# Matching a wanted electron affinity within films that contain oxygen

Which of 13 films that contain oxygen has an electron affinity of 3.545 eV, within 0.100 eV? The electron affinity is computed one candidate at a time with PBEsol in VASP. Earlier calculations give the band gap of each candidate:

```
candidate,crystal structure,film,band gap (eV)
YAsO4(001),I4_1/a,5.6 Å,3.767
HfSO(001),P2_13,5.6 Å,2.573
SiGeO4(001),P-42_1m,16.7 Å,1.011
SrHf2PbO6(100),I-42m,8.6 Å,2.916
SiO2(100),rutile,18.9 Å,4.649
ZrHfO4(100),P2_1,5.0 Å,3.345
BeO(10-10),wurtzite,14.0 Å,5.804
Al2Ga2SiO8(001),C2/m,7.4 Å,1.658
CdTiO3(10-11),R-3,4.3 Å,2.372
Mg4ZnO5(010),Immm,8.4 Å,2.785
GaInCu2O4(10-10),P-3m1,13.6 Å,0.390
TiSiO4(100),Pmn2_1,7.0 Å,1.557
MgAs2O6(100),P4_2/mnm,8.9 Å,1.733
```

Earlier results for films that contain oxygen show that a larger band gap mostly goes with a smaller electron affinity, which guides the choice here.

1. Starting with Mg4ZnO5(010): 2.199 eV.
2. As the value fell short of the target, TiSiO4(100), whose band gap is smaller at 1.557 eV, was calculated next and gave 4.358 eV.
3. By a linear estimate the target needs a band gap of about 2.019 eV. I ran MgAs2O6(100) (1.733 eV), the nearest remaining, and got 6.472 eV.
4. MgAs2O6(100) breaks the rule of thumb and moves away from the target. The band gap isn't everything. Since the value is too high, the next candidate is HfSO(001), whose band gap is larger (2.573 eV). Result: 3.135 eV.
5. A straight line through the last two results puts the target at a band gap of about 2.470 eV. Closest among those left is CdTiO3(10-11) (2.372 eV), which gives 3.537 eV.

It matches 3.545 eV, which ends the search after five runs.